The question is which of 9 crystals of space group P3m1 has a minimum direct gap of 0.866 eV, within 0.100 eV. The minimum direct gap is calculated with HSE06 in the unnamed code, one candidate at a time.

The following table collects the mean nearest-neighbour distance of each candidate from earlier calculations.

\begin{tabular}{lr}
\hline
candidate & mean nearest-neighbour distance (Å) \\
\hline
MgHgS2 & 2.486 \\
AlAgS2 & 2.413 \\
Mg2CdHgTe4 & 2.817 \\
MgCdS2 & 2.479 \\
AlIn3As4 & 2.571 \\
MgZnS2 & 2.376 \\
ZnS & 2.349 \\
AlIn5As3P3 & 2.544 \\
Al2GaSbAs2 & 2.493 \\
\hline
\end{tabular}

The choice is guided by earlier results for crystals of space group P3m1: in these, a larger mean nearest-neighbour distance mostly comes with a smaller minimum direct gap.

The first candidate is AlAgS2, with a minimum direct gap of 2.936 eV. A value that is too high calls for a larger mean nearest-neighbour distance, so AlIn3As4, whose mean nearest-neighbour distance is 2.571 Å, is calculated next, giving 0.819 eV. This crystal is the one sought, which ends the search after two runs.